Search over pressure for a target mean nearest-neighbour distance of NaTaO3 (Pnma)

The mean nearest-neighbour distance of NaTaO3 (Pnma) should reach 2.0179 Å within 0.0020 Å. The pressure is varied to find the point. Method: PET-OMAD-S+D3(BJ), program: UPET. The choice is limited to 0, 2, 4, 6 and 8 GPa. Runs at other settings are not possible.

At 0 GPa, the first calculation gives 2.0509 Å. Current value: too high. Since pressure usually brings the atoms closer together, the search moves toward 2 GPa. The run at 2 GPa gives 2.0414 Å. Not far enough yet. Going on to 4 GPa gives 2.0328 Å. A straight line through the last two runs reaches the target at about 7.5 GPa. The nearest available setting is 8 GPa. It gives 2.0179 Å. The target was 2.0179 Å. This result is within the tolerance. No further runs are needed.